Among 12 crystals that contain silicon, a crystal with an effective electron mass of 0.52 mₑ within 0.06 mₑ is sought. The effective electron mass is obtained for one candidate after another from LDA calculations in VASP. Earlier calculations provide the minimum direct gap for each candidate. These values are given in the following table.

| candidate | structure | minimum direct gap (eV) |
|---|---|---|
| SiGeSn2O8 | I-4 | 1.9 |
| MgCu2SiSe3S | Cm | 1.1 |
| MgSiO3 | C2/m | 5.0 |
| ZrHf4TiSi2O16 | P-4m2 | 4.0 |
| LuTaSi2O8 | I-4m2 | 3.7 |
| Hf2SiSnO8 | I-4m2 | 3.6 |
| MgZnSi2O6 | R3 | 5.0 |
| ZrSi4GeN8 | R3m | 1.3 |
| SiGe2 | I-4m2 | 0.4 |
| ZrHfSiGeO8 | P-1 | 1.4 |
| Si2GeN4 | Pm | 3.9 |
| Si2GeO6 | C2 | 4.9 |

The selection relies on a trend seen in earlier results for crystals that contain silicon: those with a larger minimum direct gap mostly have a larger effective electron mass.

1. The first candidate is SiGeSn2O8, whose effective electron mass comes out as 0.23 mₑ.
2. With the result too low, a candidate with a larger minimum direct gap is selected, namely Hf2SiSnO8 at 3.6 eV. It yields 0.57 mₑ.

This is the crystal that was sought, and the search ends.